## Finding the biaxial strain in the (010) plane that gives B6PN5 (Cm) a target minimum direct gap

For B6PN5 (Cm) we ask which biaxial strain in the (010) plane gives a minimum direct gap of 2.53 eV within 0.02 eV. The answer comes from a series of r2SCAN calculations carried out in VASP. Our choice is restricted to -2, -1, 0, +1 and +2 %, because these are the only settings at which a run can be done.

Our first calculation is at 0 %. It gives 2.40 eV. The result falls short of the target. To see which way to go, we make a second run at -2 %, giving 2.54 eV. Since this lies within the tolerance, we stop here.